We search 10 crystals that contain lithium for a minimum direct gap of 4.35 eV, within 0.10 eV, calculating one candidate at a time with PBEsol in the unnamed code. The table below lists the shortest interatomic distance of each candidate from earlier calculations.

```
candidate     structure  shortest distance (Å)
LiTaO3           P4/mbm                  1.957
LiBr          rock salt                  2.706
Li2O2          P6_3/mmc                  1.523
LiCoO2           P6_3mc                  1.906
Li3Bi             Fm-3m                  2.881
Li3N             P6/mmm                  1.922
LiMnO2             C2/m                  1.909
Li2Se      antifluorite                  2.574
LiI           rock salt                  2.952
Li2S       antifluorite                  2.449
```

For crystals that contain lithium, earlier results indicate that the minimum direct gap is mostly larger where the shortest interatomic distance is larger. The choice of candidates follows this.

We start with Li2S, which gives 4.21 eV. Below the target, the search moves to a larger shortest interatomic distance and takes Li2Se (2.574 Å). This gives 3.36 eV. Against the rule of thumb, the value for Li2Se departs from the target. The shortest interatomic distance is therefore only a partial guide, and the search continues. Being below the target, this calls for a larger shortest interatomic distance. Li3Bi, at 2.881 Å, gives 1.09 eV. The result for Li3Bi moved away from the target, against the rule of thumb, so the shortest interatomic distance is not all that counts. The search continues. Being below the target, this calls for a larger shortest interatomic distance. LiI, at 2.952 Å, gives 4.35 eV. This crystal meets the target of 4.35 eV within the tolerance, and the search stops.